Among 11 crystals of three elements, I wanted to find one with a band gap of 2.4 eV, allowing 0.2 eV. Rather than calculating all of them, I computed the band gap with DD-r2SCANH in the unnamed code for one candidate after another. I did not relax the structures with the method used for the properties but beforehand, with HSE06+D3. I list here the mean atomic mass of the candidates, a quantity already available for all of them.

| candidate | structure | mean atomic mass (u) |
|---|---|---|
| HgH6C2 | P2_1/c | 25.6 |
| H3C4S | P2_1/c | 10.4 |
| SeCO | R3m | 35.7 |
| ZrSeS | P1 | 67.4 |
| CSO | R3m | 20.0 |
| H3C4O | P2_1/c | 8.4 |
| ZnH6C2 | P2_1/c | 10.6 |
| Zr3SeS5 | R3 | 57.0 |
| TeH3C4 | P2_1/c | 22.3 |
| Zr3Se5S | R3 | 77.8 |
| H3SeC4 | P2_1/c | 16.3 |

To choose among the candidates, I rely on a trend seen in earlier results for crystals of three elements: where the mean atomic mass is higher, the band gap is mostly smaller. The search starts with SeCO. Its band gap is 7.4 eV. As the value is too high, I went on to Zr3Se5S, whose mean atomic mass of 77.8 u is higher. The calculation gives 1.2 eV. A linear estimate from the last two results places the target near a mean atomic mass of 69.7 u. The closest remaining candidate is ZrSeS (67.4 u), which gives 1.5 eV. This is too low, so I turned to a crystal with a lower mean atomic mass: Zr3SeS5, whose mean atomic mass is 57.0 u. It gives 1.9 eV. The search therefore ends without a match. Taken together with the rule I followed in choosing candidates, the results so far place the wanted crystal at a mean atomic mass between 35.7 u and 57.0 u, yet none of the candidates I have not tried falls in that interval. The nearest result came from Zr3SeS5, at 1.9 eV.